The task is to find the biaxial strain in the (010) plane at which the band gap of SiGe5N8 (Pm) reaches 2.716 eV, within 0.030 eV. r2SCAN calculations in GPAW 26.7.0 provide the answer. The setup permits calculations at -0.75, 0, +0.75 and +1.5 % and at no other settings.

We start at 0 % and obtain 3.093 eV. That is too high, and one run does not show which way to go, so the second run uses +1.5 %. It gives 2.705 eV. The run at +1.5 % returns 2.705 eV, which meets the target of 2.716 eV. We stop after two runs. Interpolating the results gives about +1.457 % for exactly 2.716 eV.